## Dependence of the volume per atom of Si (diamond) on biaxial strain in the (001) plane

The search described here concerns the biaxial strain in the (001) plane at which the volume per atom of Si (diamond) attains 20.14 Å³, allowing a deviation of 0.06 Å³. It relies on calculations with PBE, run in CP2K 2026.2. The set of permitted settings comprises -3.6, -2.4, -1.2 and 0 % and nothing beyond these.

The starting point is 0 %, which gives 20.34 Å³. The result so far is too high. The relation that stretching a crystal usually gives it more volume determines the side on which the search continues, and the calculation at −2.4 % yields 19.71 Å³. A straight line fitted to the last two values meets the target at approximately −0.8 %. The run at −1.2 %, the setting closest to this estimate, returns 20.03 Å³. The settings −1.2 % and 0 % are adjacent among those available, and the target of 20.14 Å³ lies between their results, yet neither result falls within the tolerance. The closer of the two is −1.2 %, with 20.03 Å³. Linear interpolation between the two results places the target at about −0.8 %.

The table that follows lists each run in the order in which it was made.

| strain (%) | volume per atom (Å³) |
|---|---|
| 0 | 20.34 |
| −2.4 | 19.71 |
| −1.2 | 20.03 |